**Screening films with (001) faces for a target ionisation energy**

We search 12 films with (001) faces for an ionisation energy of 7.062 eV, within 0.100 eV, running PBE in Quantum ESPRESSO 7.5 on a single candidate at each step.

For each candidate, earlier calculations supply the mean nearest-neighbour distance, shown in the table that follows.

```
candidate,crystal structure,film,mean nearest-neighbour distance (Å)
ZrHfO4(001),P2_1/c,8.1 Å,2.0260
LuN(001),rock salt,7.1 Å,2.2951
TiWO4(001),P2_1/c,9.9 Å,1.8902
SnTe(001),rock salt,19.2 Å,3.0232
ScAlO3(001),C2/m,6.4 Å,1.9314
AgCl(001),rock salt,8.4 Å,2.7769
K2SnTe3(001),Cmce,13.3 Å,3.0390
KMnS2(001),C2/c,4.9 Å,2.5164
HfO2(001),P2_1/c,5.2 Å,1.9916
CsClO4(001),F-43m,12.1 Å,1.7889
NaBiO2(001),C2/c,4.8 Å,2.1484
OsS2(001),Pa-3,8.5 Å,2.2642
```

For films with (001) faces, earlier results indicate that the mean nearest-neighbour distance and the ionisation energy mostly move in opposite directions. The search therefore picks candidates by their mean nearest-neighbour distance.

The first candidate is NaBiO2(001), with an ionisation energy of 4.757 eV. Since the value is too low, the next choice is CsClO4(001), with a smaller mean nearest-neighbour distance of 1.7889 Å. The calculation returns 6.972 eV. This meets the target of 7.062 eV, and the search stops after two runs.